Solving for biaxial strain in the (001) plane: the volume per atom of Au2Pb (cubic Laves)

Which biaxial strain in the (001) plane yields a volume per atom of 20.927 Å³ (within 0.009 Å³) for Au2Pb (cubic Laves)? We answer with EAM calculations in LAMMPS. The set of possible settings consists of -1.5, -1, -0.5 and 0 % and nothing in between.

We start at 0 % and obtain 21.095 Å³. The current result is too high. We use the fact that stretching a crystal usually gives it more volume and choose -1 % as the next setting. This run gives 20.977 Å³. Through the last two results, a straight line hits the target near -1.42 %. At -1.5 %, the nearest setting we can use, we get 20.921 Å³. The result meets the target 20.927 Å³ within the tolerance, and we stop here after three runs.